This entry records the search for a crystal, among 17 films that contain aluminium, with an ionisation energy of 5.795 eV, within 0.080 eV. The ionisation energy is calculated with PBE in SIESTA 5.4.2, one candidate at a time. The crystal structures had been relaxed with PBEsol before these calculations were performed. For each candidate, the band gap is available from earlier work and appears in the table below.

```
candidate,crystal structure,film,band gap (eV)
Sc3Al2N5(100),C2/m,8.8 Å,0.94
AlGaIn2As4(010),Cm,4.2 Å,1.71
La2ScAlO6(11-20),R-3,5.6 Å,3.96
GaAlSb2(11-20),R3m,13.0 Å,0.62
AlIn4Sb2P3(010),R3m,6.4 Å,0.43
AlGaAsN(11-20),P3m1,5.3 Å,0.58
AlGaInAs3(11-20),P3m1,4.1 Å,1.76
YAl2InN4(11-20),R3m,6.3 Å,0.55
AlGaAsP(11-20),–,"8 Å, P at the surface",1.19
Al2InN3(10-10),–,"8 Å, In at the surface",0.61
ScAlN2(001),I4_1/amd,8.3 Å,1.29
InAlN2(11-20),–,"8 Å, In at the surface",1.11
Sc2AlN3(100),Cmc2_1,10.6 Å,1.11
MgAlInO4(11-20),R3m,6.6 Å,1.94
Al2Ga2InSb5(11-20),R3m,8.8 Å,0.73
AlCuTe2(11-20),P3m1,8.5 Å,0.98
AlN(11-20),wurtzite,9.4 Å,3.12
```

In earlier results for films that contain aluminium, those with a larger band gap have, for the most part, a higher ionisation energy. The selection of candidates takes this into account.

AlGaAsP(11-20) is taken as the starting candidate, and its ionisation energy is found to be 5.295 eV. Too low. The search turns to AlGaIn2As4(010), whose band gap of 1.71 eV is larger, and finds 5.127 eV. The result for AlGaIn2As4(010) runs against the expected trend, moving away from the target. The band gap therefore offers only partial guidance, and the search continues. With the value too low, MgAlInO4(11-20) is chosen next for its larger band gap of 1.94 eV. The calculation returns 5.759 eV. With this result inside the tolerance, the crystal sought has been found after three runs.